Calculations with PBEsol in VASP 6.6.1, one candidate at a time, are used to find which of 16 crystals that contain indium has an estimated Vickers hardness of 3.29 GPa, within 0.09 GPa. We start from known values. The bulk modulus of each candidate has been calculated before, and the table shows the results.

\begin{tabular}{lrr}
\hline
candidate & structure & bulk modulus (GPa) \\
\hline
Al3InSb4 & P-4m2 & 51.04 \\
In2BP3 & I-4m2 & 85.73 \\
AlIn3SbAsP2 & Cm & 60.15 \\
Al2GaInSb4 & P3m1 & 48.94 \\
In6Sb3As2P & P3m1 & 49.46 \\
AlIn3Sb3As & R3m & 46.72 \\
Al3Ga2InSb6 & P3m1 & 50.47 \\
GaInAsP & R3m & 67.34 \\
AlIn5As5P & Pmm2 & 58.86 \\
AlIn4As5 & R3m & 58.32 \\
Ga3InSbAs3 & Cm & 59.53 \\
In5Sb3As2 & Imm2 & 47.10 \\
GaIn2P3 & P3m1 & 70.63 \\
AlGaIn3P5 & R3m & 72.65 \\
In3SbAs2 & P3m1 & 50.03 \\
Ga5InSb6 & P3m1 & 49.61 \\
\hline
\end{tabular}

Among crystals that contain indium, a higher bulk modulus mostly goes with a higher estimated Vickers hardness, according to earlier results. This helps us choose the next candidate. Our first choice is Al3InSb4, which gives 4.00 GPa. The result is above the target. The next candidate should have a lower bulk modulus, so we take In5Sb3As2 (47.10 GPa) and obtain 3.39 GPa. Since the value is too high, we look for a lower bulk modulus. AlIn3Sb3As, at 46.72 GPa, gives 3.35 GPa. This is the crystal we were looking for, so the search ends after three runs.